Screening crystals that contain aluminium by formation energy

This section searches 16 crystals that contain aluminium for a formation energy of -0.5952 eV/atom within 0.0800 eV/atom. Each candidate is calculated in turn with PBE in VASP. The following table shows the volume per atom of each candidate, taken from earlier calculations.

```
candidate     structure  volume per atom (Å³)
Al2GaInN4            P1                  12.1
AlGa3In2N6         P3m1                  13.0
InAlSb2            Pmm2                  26.0
AlGaPN               Pc                  15.7
Ti3AlC            Pm-3m                  14.6
AlInTe2            R-3m                  29.2
AlGaIn2O6            R3                  11.0
Al3Ga2Sb3As2         Cm                  27.4
AlGa2P2N           P3m1                  17.3
Al5Co4Ni           P4/m                  11.7
AlPO4            C222_1                  15.8
Mn7Cr3Al16          R3m                  13.9
Sc2Al3Fe           R-3m                  17.0
Al3Co2CuRu2        P2/m                  12.6
Al2GaBSb4            Pm                  26.9
Sc3AlGa2N6         C2/m                  10.4
```

Among crystals that contain aluminium, a larger volume per atom mostly goes with a higher formation energy, according to earlier results. The search uses this to pick the next candidate. We begin with Sc2Al3Fe, which gives -0.4527 eV/atom. Since the result is too high, the next candidate has a smaller volume per atom. We choose AlGaPN (15.7 Å³) and obtain -0.4339 eV/atom. With AlGaPN, the search moves away from the target instead of toward it, so the volume per atom is not the only factor. To bring the result down, we take a crystal with a smaller volume per atom, namely Ti3AlC at 14.6 Å³. Its result is -0.6272 eV/atom. The result matches the target within the tolerance, which identifies this crystal as the one sought.